## Share of Sr replaced by Ba as a means of adjusting the Poisson's ratio of SrF2 (fluorite)

The question was at which share of Sr replaced by Ba the Poisson's ratio of SrF2 (fluorite) comes to 0.292, within 0.002. We answered it with PET-OMAD-S calculations in UPET 0.3.1. Calculations are available only at 0, 25, 50, 75 and 100 %.

The initial run at 75 % resulted in 0.320.

The value was too high, but one run cannot show the direction. We therefore ran a second calculation at 50 % and obtained 0.317.

The last run approached the target but did not reach it. The next run, further along at 0 %, yielded 0.293.

This meets the tolerance. In total, the search required three runs.

The table that follows reports each run in the order of calculation.

<table>
<tr><th>share replaced (%)</th><th>Poisson's ratio</th></tr>
<tr><td>75</td><td>0.320</td></tr>
<tr><td>50</td><td>0.317</td></tr>
<tr><td>0</td><td>0.293</td></tr>
</table>